Which of 11 point defects in crystals that contain yttrium has a defect formation energy of 3.3 eV, within 0.4 eV? The defect formation energy is calculated with PBEsol in the unnamed plane-wave code, one candidate at a time.

The table lists the outward shift of the neighbours for each candidate, taken from earlier calculations.

```json
[
  {"candidate": "LaLuY2O6", "crystal structure": "P3m1", "defect": "O vacancy (next to 3 La, 6 O and 3 Y), cell of 29 atoms", "mean outward shift of neighbours (Å)": 0.022},
  {"candidate": "Y2Mn2O7", "crystal structure": "Fd-3m", "defect": "Mn vacancy, cell of 43 atoms", "mean outward shift of neighbours (Å)": 0.184},
  {"candidate": "YTaSi2O8", "crystal structure": "I-4m2", "defect": "Ta-on-Si antisite (site 2 of 2), cell of 36 atoms", "mean outward shift of neighbours (Å)": 0.169},
  {"candidate": "YSc2In2N5", "crystal structure": "C2/m", "defect": "N vacancy (next to 3 In, 1 Sc and 2 Y), cell of 29 atoms", "mean outward shift of neighbours (Å)": 0.018},
  {"candidate": "Y2TaNbO8", "crystal structure": "C2", "defect": "O vacancy (site 1 of 4), cell of 23 atoms", "mean outward shift of neighbours (Å)": 0.013},
  {"candidate": "YCu3Te3", "crystal structure": "R-3", "defect": "Cu vacancy, cell of 27 atoms", "mean outward shift of neighbours (Å)": -0.041},
  {"candidate": "YScInN3", "crystal structure": "P3m1", "defect": "In vacancy (site 2 of 2), cell of 35 atoms", "mean outward shift of neighbours (Å)": 0.122},
  {"candidate": "La5YO9", "crystal structure": "Cm", "defect": "La vacancy (site 1 of 5), cell of 44 atoms", "mean outward shift of neighbours (Å)": 0.292},
  {"candidate": "YCu2", "crystal structure": "Imma", "defect": "Cu vacancy, cell of 23 atoms", "mean outward shift of neighbours (Å)": 0.001},
  {"candidate": "YCu", "crystal structure": "CsCl type", "defect": "Cu vacancy, cell of 31 atoms", "mean outward shift of neighbours (Å)": -0.011},
  {"candidate": "Y4TeSe2", "crystal structure": "R-3m", "defect": "Y vacancy (6-fold site), cell of 27 atoms", "mean outward shift of neighbours (Å)": -0.077}
]
```

For point defects in crystals that contain yttrium, earlier results show outward shift of the neighbours and defect formation energy mostly rising together. A larger outward shift of the neighbours therefore points to a higher defect formation energy.

The first run, on the Cu vacancy in YCu3Te3, yields -0.2 eV. A larger outward shift of the neighbours should raise the result, so the O vacancy in LaLuY2O6 (0.022 Å) follows and gives 6.4 eV. A linear estimate gives an outward shift of the neighbours of about -0.008 Å for the target. Among those left, the Cu vacancy in YCu with -0.011 Å is closest, and its value is 0.6 eV. Drawing a straight line through the two latest points gives an outward shift of the neighbours near 0.004 Å, so the Cu vacancy in YCu2 (0.001 Å) is next. It gives 0.7 eV. Below the target. Next is the N vacancy in YSc2In2N5, whose outward shift of the neighbours is larger at 0.018 Å, giving 2.6 eV. The search ends without a match. The results so far and the rule that guided the search indicate that the wanted crystal should have an outward shift of the neighbours between 0.018 Å and 0.022 Å, but no untried candidate falls in that range. The closest result was that of the N vacancy in YSc2In2N5, at 2.6 eV.